The in-plane stress of Ni5PtSi3 (Amm2) should reach 3.0 GPa within 0.6 GPa. The biaxial strain in the (001) plane is varied to find the point. Method: PBEsol, program: GPAW. Calculations can be done for -2.4, -1.2, +1.2 and +2.4 % and for no other settings.

First setting -1.2 %. The value comes out as -2.9 GPa.

The value so far is too low. It is known that more stretching needs more tensile stress. So the next setting is +1.2 %. It gives 2.7 GPa.

This is close enough. The search is complete after two runs.